Which of 10 crystals of space group Imma that contain nitrogen has a formation energy of −1.322 eV/atom, to within 0.030 eV/atom? To answer this, candidates are calculated one after another with PBE, using VASP. Earlier calculations give the following values of the mean nearest-neighbour distance for the candidates.

```
candidate  mean nearest-neighbour distance (Å)
TiNbN2                                  2.1538
ZrNbN2                                  2.2569
Sc3GaN4                                 2.1780
Hf2SnN4                                 2.1121
Ge2SnN4                                 1.9824
Zr2HfTiN4                               2.2435
Zr3TiN2                                 2.1913
Zr3NbN4                                 2.2527
Zr2SnN4                                 2.1289
Nb2CN                                   2.1951
```

For crystals of space group Imma that contain nitrogen, a larger mean nearest-neighbour distance has mostly been accompanied by a lower formation energy in earlier results. This relation is used to direct the search.

The search started from Zr3TiN2, for which the calculated formation energy is −1.243 eV/atom. Because the result is too high, a candidate with a larger mean nearest-neighbour distance followed, namely Nb2CN with 2.1951 Å. The calculated value is −0.827 eV/atom. The result for Nb2CN moved away from the target, contrary to the rule of thumb, which indicates that mean nearest-neighbour distance is not the only factor. The search continues. As the value is too high, the search moved to a larger mean nearest-neighbour distance, taking ZrNbN2 (2.2569 Å). The outcome was −1.334 eV/atom. This crystal meets the requirement, and the search is accordingly closed.